We search 11 crystals of space group C2/m for a density of 5.64 g/cm³, within 0.20 g/cm³, using optPBE-vdW calculations in VASP, one candidate after another. Each candidate's mean atomic mass is given below. It does not need to be calculated:

```
candidate   mean atomic mass (u)
SnO2                       50.24
ZnCd2C3N6                  34.19
IrGe                      132.43
Y2AlCu3O6                  40.95
ScIn2Cu3O6                 46.77
CoGe                       65.78
ZrO2                       41.07
LaGaAu2O4                  83.32
LaAlAu2O4                  77.98
SrCa2Te3                   91.76
LaInAu2O4                  88.96
```

Among crystals of space group C2/m, earlier results show that a higher mean atomic mass mostly goes with a higher density. We use this to choose the next candidate.

The search begins with LaAlAu2O4, whose density is 8.40 g/cm³.

With the value above the target, SnO2 is chosen for its lower mean atomic mass of 50.24 u. It yields 5.70 g/cm³.

Here the search ends, since this is the crystal we wanted.